### Finding the strain along [11-20] under uniaxial stress that gives ZnS (wurtzite) the wanted minimum direct gap

To find out at which strain along [11-20] under uniaxial stress the minimum direct gap of ZnS (wurtzite) equals 3.464 eV within 0.006 eV, a series of HSE06@PBE runs was made in GPAW 26.7.0. All geometries were relaxed with PBEsol first, and the values here were calculated on those. We only have calculations at -3, -2, -1 and 0 %, so those are the settings to choose from.

The first run, at -2 %, gives 3.396 eV. This is too low. A single run can't tell us which way to move, so the next run is at -1 %, giving 3.434 eV. Going by a straight line through the last two runs, the target should be at about -0.2 %. Running at the nearest setting, 0 %, gives 3.465 eV. That is within the tolerance, so the search stops here.